**Pressure and the density of AlIn7As6P2 (Pm)**

Calculations with PBE, performed in Quantum ESPRESSO, are used to determine the pressure at which AlIn7As6P2 (Pm) attains a density of 5.450 g/cm³, within 0.020 g/cm³. No settings other than 0, 2, 4 and 6 GPa are accessible to calculation.

At 0 GPa, the first run yields 4.981 g/cm³. At this stage the result was too low. It is known that pressure raises the density. Accordingly, the search moved to 2 GPa, where the calculated value was 5.165 g/cm³. A linear estimate from the last two runs places the target near 5.1 GPa. The closest available setting is 6 GPa, which gives 5.463 g/cm³. As this is within the tolerance of the target value, no further runs were made. The search required three runs.